For ZrWS4 (P-6m2), the biaxial strain in the (0001) plane is varied until the volume per atom is within 0.070 Å³ of 18.869 Å³. The runs use PBE+D3(BJ) in VASP 6.6.1. Results can be obtained for -2, -1, 0, +1 and +2 %, and for no setting in between or beyond.

Starting at 0 %, the result is 19.347 Å³. The last result is too high. Given that stretching a crystal usually gives it more volume, the search moves to −1 %. This setting yields 19.003 Å³. Since the last step fell short of the target, the next setting is −2 %. The result is 18.675 Å³. The target of 18.869 Å³ lies between the results for the neighbouring settings −2 % and −1 %. Neither result is within the tolerance, so the search ends without a match. The closest is −1 % at 19.003 Å³, and linear interpolation places the target near −1.4 %.